### A target estimated Vickers hardness among crystals that contain aluminium

An estimated Vickers hardness of 3.88 GPa, within 0.20 GPa, is sought among 9 crystals that contain aluminium. Candidates are calculated one after another with r2SCAN+D3(BJ) in GPAW 26.7.0.

The following table shows the bulk modulus for each candidate, taken from earlier calculations.

| candidate | bulk modulus (GPa) |
|---|---|
| AlAs (wurtzite) | 79 |
| AlGaSbP (Pmm2) | 72 |
| AlIn3Sb4 (Pmm2) | 49 |
| AlBAs2 (R3m) | 94 |
| AlGa2As3 (I-4m2) | 78 |
| AlBP2 (R3m) | 111 |
| AlP (wurtzite) | 93 |
| AlGaInSb3 (P3m1) | 52 |
| AlIn3As4 (Pmm2) | 65 |

In crystals that contain aluminium, the bulk modulus and the estimated Vickers hardness mostly rise together, as earlier results show. Those with a higher bulk modulus thus tend to have a higher estimated Vickers hardness. This guided the search.

AlGa2As3 is calculated first. Its estimated Vickers hardness comes out as 7.07 GPa. The result is above the target. So the next candidate has a lower bulk modulus: AlIn3Sb4, at 49 GPa. It gives 3.84 GPa. This is the crystal that was looked for. No further crystals were checked.